Tuning the density of MgCdC12 (P6/mmm) by pressure

To establish the pressure that gives MgCdC12 (P6/mmm) a density of 3.7 g/cm³, within 0.1 g/cm³, a series of PBEsol calculations is run in VASP 6.6.1. Calculations are available only at 0, 5, 10, 15 and 20 GPa.

Starting at 0 GPa, the calculation gives 2.8 g/cm³. The value obtained so far is too low. Since pressure raises the density, the next setting is 5 GPa, which gives 3.1 g/cm³. A straight line through the last two runs reaches the target at about 15.0 GPa. The nearest available setting lies at 15 GPa, where the result is 3.5 g/cm³. On a linear estimate from the last two points, the target would be met at about 20.0 GPa. A run at 20 GPa, the nearest setting available, gives 3.7 g/cm³. The value is thus close enough to the target of 3.7 g/cm³, and the search concludes.